# Matching a required substitution energy across antimony-doped crystals

To determine which of 13 antimony-doped crystals has a substitution energy of 1.217 eV (tolerance 0.100 eV), successive PET-OMat-S calculations were performed in UPET 0.3.1, one candidate at a time.

Values of change in volume per atom for each candidate, taken from earlier calculations, are listed below.

| candidate | crystal structure | defect | change in volume (%) |
|---|---|---|---|
| MgCdSn2P4 | I-4 | Sb-doped, cell of 32 atoms | 1.73 |
| LaRhSi3 | I4mm | Sb-doped, cell of 25 atoms | 2.70 |
| SiGeSnN4 | Imma | Sb-doped, cell of 28 atoms | 2.46 |
| AlAgSeS | R3m | Sb-doped, +3% biaxial strain in the (0001) plane, cell of 28 atoms | 1.18 |
| Si2Ge9Sn | P3m1 | Sb-doped, cell of 48 atoms | 0.27 |
| Zr3Ti3SiGe2 | P-62m | Sb-doped, cell of 54 atoms | 0.79 |
| CuAgHgGeTe4 | I-4 | Sb-doped, cell of 32 atoms | 1.77 |
| LaSn3 | Cu3Au type | Sb-doped, cell of 32 atoms | 0.12 |
| Al5In2As4P3 | R3m | Sb-doped, cell of 42 atoms | 1.18 |
| Si4GeC3 | P-43m | Sb-doped, cell of 32 atoms | 2.57 |
| Sc2BiP | P6_3/mmc | Sb-doped, cell of 32 atoms | -0.45 |
| Ti3Pb2O8 | C2/m | Sb-doped, cell of 26 atoms | 0.36 |
| MgSiO3 | R-3 | Sb-doped, cell of 40 atoms | 4.28 |

The selection relied on a trend seen in earlier results for antimony-doped crystals, in which a larger change in volume per atom usually accompanies a higher substitution energy.

1. Sb-doped Si4GeC3 was calculated first, with a substitution energy of 2.355 eV.
2. With the result above the target, the search moved to Sb-doped MgCdSn2P4, whose change in volume per atom is smaller at 1.73 %, and obtained 1.813 eV.
3. Joining the last two results by a straight line gives a change in volume per atom of approximately 0.81 % for the target. The candidate nearest to this, Sb-doped Zr3Ti3SiGe2 (0.79 %), returned 0.237 eV.
4. The result lies below the target. The next candidate, Sb-doped AlAgSeS, has a larger change in volume per atom (1.18 %) and gave 1.154 eV.

This crystal thus satisfies the target of 1.217 eV and concludes the search.